Using VASP with PBE, I determine at which strain along [100] under uniaxial stress the uniaxial stress of SiO2 (rutile) is 4.977 GPa, to within 0.500 GPa. I can run the calculations only at the following settings: -1.6, -0.8, +0.8 and +1.6 %.

The first run, at +0.8 %, gives 2.413 GPa. The last run left the value too low. Given that more stretching needs more tensile stress, the next setting should be +1.6 %. With it I get 4.764 GPa. The result lies within the tolerance. I end the search after two runs.